## Matching a set formation energy among crystals that contain lead

Target: a formation energy of -1.88 eV/atom, within 0.09 eV/atom, among 10 crystals that contain lead. Candidates are run one by one with WC in SIESTA. The table lists the volume per atom of every candidate, taken from earlier calculations.

| candidate | structure | volume per atom (Å³) |
|---|---|---|
| SrHfNbPbO6 | F-43m | 13.57 |
| ZnPbSeS | R3m | 26.81 |
| SrPb3 | R-3m | 31.04 |
| TiMnPb2O6 | P4/mmm | 11.72 |
| HgPb2Te3 | P-3m1 | 31.51 |
| SrSnPb2 | P4/mmm | 30.00 |
| NbSnPb2O6 | I4/m | 13.99 |
| TaRuGePbO6 | F-43m | 12.39 |
| HfPbO3 | Pnma | 13.78 |
| BaCa2PbS | P4/mmm | 33.76 |

Guide for crystals that contain lead, from earlier results: a larger volume per atom mostly comes with a higher formation energy.

1. First: ZnPbSeS, with a formation energy of -0.49 eV/atom.
2. Too high, so next is SrHfNbPbO6, with its smaller volume per atom (13.57 Å³). It comes out at -2.82 eV/atom.
3. To bring the value up, NbSnPb2O6 follows, whose volume per atom of 13.99 Å³ is larger. Result: -1.85 eV/atom.

This is the crystal that was sought, and the search ends.